### Selection among crystals of three elements of a crystal with a prescribed minimum direct gap

Among 12 crystals of three elements, a crystal is sought whose minimum direct gap is 1.24 eV, to within 0.07 eV. For this purpose the minimum direct gap is calculated candidate by candidate with PBE+D3(BJ) using GPAW 26.7.0.

The table below lists the formation energy of the candidates, as obtained in earlier calculations.

| candidate | formation energy (eV/atom) |
|---|---|
| MgSn5O6 (P4mm) | -1.49 |
| GeSn3S8 (P2/m) | -0.50 |
| Ga4TeSe3 (P2/m) | -0.49 |
| TaAsCl8 (P2) | -1.20 |
| WMoO4 (P-3m1) | -1.90 |
| CdPbTe2 (R3m) | -0.14 |
| Zn2PI (R3m) | -0.36 |
| Ga3InTe4 (P3m1) | -0.29 |
| ScB5N6 (Amm2) | -0.80 |
| MoSeS (R3m) | -0.85 |
| Al2SbAs (Pmn2_1) | -0.23 |
| ScB5N6 (P-62m) | -0.97 |

The choice is guided by a trend seen in earlier results for crystals of three elements: among them, a higher formation energy mostly goes with a smaller minimum direct gap. The search begins with MgSn5O6, and its minimum direct gap is found to be 1.54 eV. A crystal with a higher formation energy is needed because the last value is too high. The choice falls on TaAsCl8 (formation energy -1.20 eV/atom), which gives 2.28 eV. The calculation for TaAsCl8 leads away from the target, contrary to the rule of thumb. Other factors besides the formation energy must be involved, and the search is resumed. Since the value exceeds the target, a candidate with a higher formation energy is chosen, namely Ga3InTe4 (-0.29 eV/atom). The calculation yields 0.27 eV. A linear estimate from the last two results puts the target at a formation energy of about -0.73 eV/atom. The closest remaining candidate is ScB5N6 (Amm2) (-0.80 eV/atom), for which 1.21 eV is obtained. Since this value lies within the tolerance, the crystal is identified as the one that was sought, four runs having been made in all.